The minimum direct gap across films that contain nitrogen: a search for one value

The task: find, among 14 films that contain nitrogen, a crystal whose minimum direct gap is 1.854 eV, within 0.080 eV. Each candidate gets its own r2SCAN calculation in the unnamed code.

Earlier calculations give the mean nearest-neighbour distance of each candidate:

```
candidate            crystal structure                    film  mean nearest-neighbour distance (Å)
AlGa2N3(100)                      Imm2                   7.9 Å                               1.8635
SiGeN2O(100)                      P2_1                   4.8 Å                               1.6476
ScAl3Ga2N6(010)                   C2/m                  13.4 Å                               1.9912
AlGaAsN(11-20)                    P3m1                  10.8 Å                               2.0090
Ga2In2SbAsN2(11-20)                  –  7 Å, Sb at the surface                               2.1738
Ga3AsN2(110)                    Cmc2_1                  10.3 Å                               2.0119
AlBPN(11-20)                      P3m1                  11.1 Å                               1.7242
Al2In2P3N(11-20)                  P3m1                   7.7 Å                               2.2491
Mg2ZnSi3N6(010)                     Cm                  13.8 Å                               1.7644
YSc2N3(010)                       C2/m                   9.9 Å                               2.1443
CdGeN2(010)                     Pna2_1                   3.4 Å                               1.8598
YGaIn2N4(010)                       Cm                   5.4 Å                               2.0110
Mg3N2(11-20)                      R-3c                   5.4 Å                               2.0173
GeN2(001)                         Pa-3                  11.7 Å                               1.6265
```

Among films that contain nitrogen, a larger mean nearest-neighbour distance mostly goes with a smaller minimum direct gap, according to earlier results. This guides our next pick.

The first candidate is Mg3N2(11-20). It gives 0.532 eV. The value is too low. Next comes AlBPN(11-20), whose mean nearest-neighbour distance of 1.7242 Å is smaller, and it gives 1.862 eV. With 1.862 eV, AlBPN(11-20) lies within the tolerance, and we stop.